Among 12 crystals that contain boron, we look for a Young's modulus of 505.97 GPa, within 10.00 GPa, and run PET-MAD-S 1.6 in UPET on one candidate at a time.

Previous calculations supply the formation energy for each candidate, listed here.

```
candidate	formation energy (eV/atom)
Ta2VB6 (R-3m)	-0.73
B3AsPN (P3m1)	-0.10
GaIn2B3P3N3 (P31m)	-0.35
AlAuRu3B7 (Pm)	-0.04
InBSb2 (P-4m2)	0.29
WMoB4 (P-6m2)	-0.41
ZnCuPd2Ir4B4 (P1)	-0.34
AlInBAs3 (Cm)	-0.20
VWB4 (Pmma)	-0.43
AlBSbAs (Pmm2)	0.08
Al3B2As3P2 (R3m)	-0.26
AlCdIr4B4 (C2/m)	-0.34
```

Earlier work on crystals that contain boron shows the Young's modulus mostly falling as the formation energy rises, so candidates with a higher formation energy are expected to have a lower Young's modulus.

Our first calculation, on AlAuRu3B7, returns 142.20 GPa.

The result falls short of the target. We therefore pick VWB4, whose formation energy is lower at -0.43 eV/atom, and obtain 411.22 GPa.

Too low. The next candidate, Ta2VB6, has a lower formation energy (-0.73 eV/atom) and yields 504.52 GPa.

It is the crystal the search is after, so no further candidate is checked.